## Finding the share of Mo replaced by Ta that gives WMo (Ama2) the right density

This search looks for the share of Mo replaced by Ta that brings the density of WMo (Ama2) to 15.67 g/cm³, to within 0.20 g/cm³, using PBEsol in GPAW. Because runs can only be performed at 0, 25, 50, 75 and 100 %, the question comes down to choosing among these settings.

A first calculation at 100 % yields 17.86 g/cm³. The search began at the edge of the range, where the result turned out too high. That narrowed the options to settings on one side only, and the following run, with 50 %, gives 16.36 g/cm³.

Fitting a straight line to the last two points puts the target near 27 %. At 25 %, the nearest setting available, the result is 15.60 g/cm³. With that, the target of 15.67 g/cm³ is met within the tolerance, and three runs turned out to be enough.